## Change in volume per atom of TaNbO5 (Pm) as a function of pressure

At which pressure does the change in volume per atom of TaNbO5 (Pm) reach -4.12 %, within 0.20 %? Calculations with PET-MAD-S 1.6+D3(BJ) in UPET answer this. Values are available at 1.5, 3, 4.5 and 6 GPa. Other settings have no entries.

First run: at 1.5 GPa, -0.77 %. At the end setting of the first run, the value was too high. So the search can only move one way. 4.5 GPa comes next, with a result of -2.60 %. Drawing a straight line through the last two results puts the target near 7.0 GPa. The closest setting we can use is 6 GPa. The result is -4.20 %. The result is within the tolerance, so no further run is needed.